Searching crystals of four elements for a target formation energy

The search is for a crystal among 15 crystals of four elements whose formation energy is −1.36 eV/atom, within 0.10 eV/atom. Candidates are calculated one at a time with PBE in VASP.

From earlier calculations, the volumes per atom of the candidates are as follows.

| candidate | structure | volume per atom (Å³) |
|---|---|---|
| Er3GaCoS7 | P6_3 | 19.9 |
| Cr3Al6Ga3Si | P6_3/mmc | 14.8 |
| BaSrZr2O6 | Cmmm | 14.8 |
| AlGa2In2Sb5 | Imm2 | 32.5 |
| ZnCd3TeSe3 | R3m | 29.7 |
| SrLi3GaTe4 | P-43m | 32.1 |
| SrCaTi2O6 | I4mm | 12.3 |
| CoH2SeO5 | C2/c | 11.1 |
| BaRu2PbO6 | I-42m | 12.9 |
| Zr2HfGeO8 | I-4 | 11.2 |
| Li2Zn2GaSb | Pm | 18.7 |
| Hf2VCN2 | P3m1 | 11.0 |
| ScGaInSb3 | I4mm | 27.4 |
| Li2VSbO6 | P4/m | 10.6 |
| Sr3Ni6As4P2 | Immm | 17.5 |

Earlier results for crystals of four elements show that those with a larger volume per atom mostly have a higher formation energy. This relation guides the choice among the candidates.

The search starts with Li2VSbO6, which gives −1.82 eV/atom.

To raise the value, a crystal with a larger volume per atom is needed. Cr3Al6Ga3Si, with 14.8 Å³, gives −0.15 eV/atom.

By a linear estimate, a volume per atom of about 11.8 Å³ should meet the target. Among the remaining crystals, SrCaTi2O6 lies nearest with 12.3 Å³. Its result is −3.14 eV/atom.

The last two results, joined by a straight line, point to a volume per atom of about 13.8 Å³. The next candidate is BaRu2PbO6, whose volume per atom of 12.9 Å³ comes closest, and it gives −1.36 eV/atom.

With this result the search is complete after four runs, and this crystal is the one sought.